Suppose we need the change in volume per atom of Li2Br3 (R-3c) to be -17.250 %, to within 0.600 %. At which pressure does that happen? Calculations with PBEsol in GPAW 26.7.0 can tell us. In this tutorial, the only settings we can run are 2, 4, 6 and 8 GPa.

At 4 GPa, the first run comes out at -11.694 %.

That is too high. With only one run, we do not yet know which way to go, so a second run is made at 8 GPa. It gives -18.670 %.

Since the results at 4 GPa and 8 GPa fall on either side of the target, 6 GPa is a sensible next step. It gives -15.511 %.

No setting gives a result within the tolerance. The two neighbours 6 GPa and 8 GPa have results on either side of the target of -17.250 %, and 8 GPa is the closer of them with -18.670 %. A straight line between the two results would meet the target at about 7.1 GPa.